The aim was to find which of 11 crystals with the rock-salt structure has a maximum zone-centre phonon frequency without LO shift of 155 cm⁻¹, within 10 cm⁻¹. Candidates were calculated one after another using PET-MAD-S 1.6 in UPET 0.3.1. Earlier calculations provide the mean nearest-neighbour distance for every candidate. These values are given in the following table.

```
candidate  mean nearest-neighbour distance (Å)
SnP                                      2.775
InS                                      2.818
HfN                                      2.265
LaN                                      2.617
RbF                                      2.811
ScSb                                     2.947
TiSi                                     2.528
TaN                                      2.197
RbCl                                     3.307
RbBr                                     3.469
LiCl                                     2.560
```

In earlier results for crystals with the rock-salt structure, crystals whose mean nearest-neighbour distance is larger mostly have a lower maximum zone-centre phonon frequency without LO shift. We rely on this trend when selecting candidates.

For the first candidate, InS, the maximum zone-centre phonon frequency without LO shift came out as 103 cm⁻¹. Since the value was below the target, we chose a crystal with a smaller mean nearest-neighbour distance. The choice was LaN, at 2.617 Å, which gave 151 cm⁻¹. It is therefore the crystal that was looked for. The search required two runs.